Suppose we need a crystal with an ionisation energy of 5.10 eV, within 0.04 eV, from a set of 8 films with (110) faces. Calculations with r2SCAN in VASP are done for one candidate after another. These calculations start from structures previously relaxed with PBEsol.

Earlier calculations provide the band gap of each candidate, and we list these values here.

| candidate | crystal structure | film | band gap (eV) |
|---|---|---|---|
| InAs(110) | – | 11 Å, As at the surface | 1.0 |
| AlP(110) | zinc blende | 11.6 Å | 1.6 |
| AlB2N3(110) | – | 8 Å, Al at the surface | 0.3 |
| MgSiAs2(110) | I-42d | 6.3 Å | 0.6 |
| AlSb(110) | – | 9 Å, Sb at the surface | 0.9 |
| B4As3N(110) | – | 14 Å, N at the surface | 0.2 |
| PtSnTe4(110) | – | 11 Å, Pt at the surface | 0.2 |
| Ti3Sn3Te2S10(110) | – | 8 Å, Te at the surface | 0.3 |

The choice is guided by a trend seen in earlier results for films with (110) faces: a larger band gap mostly comes with a higher ionisation energy.

1. A first calculation for B4As3N(110) yields an ionisation energy of 4.71 eV.
2. Since the result is too low, we move to AlB2N3(110), whose band gap of 0.3 eV is larger. Its result is 2.82 eV.
3. With AlB2N3(110) the result moved away from the target, so the band gap does not account for everything. Since the result is too low, we move to AlP(110), whose band gap of 1.6 eV is larger. Its result is 6.02 eV.
4. Since the result is too high, we move to InAs(110), whose band gap of 1.0 eV is smaller. Its result is 5.09 eV.

It matches the target of 5.10 eV, and the search stops with this crystal.